**Search for a target interlayer binding energy among sheets that contain antimony**

The search seeks, among 9 sheets that contain antimony, one with an interlayer binding energy of 0.336 J/m² to within 0.008 J/m², calculating each candidate in turn with PET-MAD-S 1.6+D3(BJ) in UPET.

The table lists the layer spacing of each candidate as obtained in earlier calculations.

<table>
<tr><th>candidate</th><th>form</th><th>layer spacing (Å)</th></tr>
<tr><td>BiSbS3</td><td>parallel, S over S</td><td>10.10</td></tr>
<tr><td>BiSbTe3</td><td>parallel, Te over a deeper Te</td><td>10.57</td></tr>
<tr><td>ScSbTe3</td><td>turned 180°, Te over a deeper Te</td><td>10.36</td></tr>
<tr><td>Sb2TeSe2</td><td>turned 180°, Se over Sb</td><td>9.93</td></tr>
<tr><td>SbAsTeSe2</td><td>parallel, Se over Se</td><td>10.49</td></tr>
<tr><td>BiSbTeSe2</td><td>turned 180°, Se over Se</td><td>10.82</td></tr>
<tr><td>BiSbTe2Se</td><td>parallel, Te over Se</td><td>10.20</td></tr>
<tr><td>GaSbSe2S</td><td>parallel, Se over Se</td><td>9.14</td></tr>
<tr><td>ScSbTeSe2</td><td>parallel, Te over a deeper Se</td><td>9.69</td></tr>
</table>

In earlier results for sheets that contain antimony, those with a larger layer spacing mostly showed a lower interlayer binding energy. Candidates are chosen with this in mind.

For GaSbSe2S, the first candidate, the interlayer binding energy comes out as 0.385 J/m². To lower the result, ScSbTeSe2, with a larger layer spacing of 9.69 Å, is calculated next: 0.442 J/m². Contrary to the rule of thumb, ScSbTeSe2 departs further from the target, showing that layer spacing does not decide alone. To lower the result, BiSbTe2Se, with a larger layer spacing of 10.20 Å, is calculated next: 0.343 J/m². It is thus the crystal sought, found after three runs.